Screening crystals that contain nitrogen for a chosen mean nearest-neighbour distance

Which of 11 crystals that contain nitrogen has a mean nearest-neighbour distance of 2.089 Å, within 0.040 Å? The mean nearest-neighbour distance is calculated with MACE-MPA-0 in MACE 0.3.16, one candidate at a time. Each candidate comes with a known mean atomic mass, listed below.

| candidate | structure | mean atomic mass (u) |
|---|---|---|
| YGa9In2N12 | P1 | 46.4 |
| La2HfSe2N2 | P-6m2 | 91.8 |
| WMoN2 | R3 | 77.0 |
| In2CN | R-3m | 63.9 |
| Mn2FeC6N6 | P-31m | 21.5 |
| HfTiRuN3 | P3m1 | 61.6 |
| GaIn2As2N | P3m1 | 77.2 |
| Zr2HfSi2GeN8 | Cm | 43.0 |
| Zr2SiN3 | P-3m1 | 42.1 |
| Zr2W3N5 | R-3m | 80.4 |
| SiC2N4 | Cc | 15.4 |

Among crystals that contain nitrogen, a higher mean atomic mass mostly goes with a larger mean nearest-neighbour distance, according to earlier results. The search uses this.

Calculated first, Mn2FeC6N6 gives 1.374 Å. That is too low, so a crystal with a higher mean atomic mass comes next: In2CN, with 63.9 u. It gives 2.374 Å. A linear estimate from the last two results points to a mean atomic mass of about 51.8 u. The nearest remaining candidate is YGa9In2N12, at 46.4 u, which gives 1.977 Å. The value is too low, so HfTiRuN3 is tried next for its higher mean atomic mass of 61.6 u. It gives 2.109 Å. Being close enough to 2.089 Å, this crystal ends the search.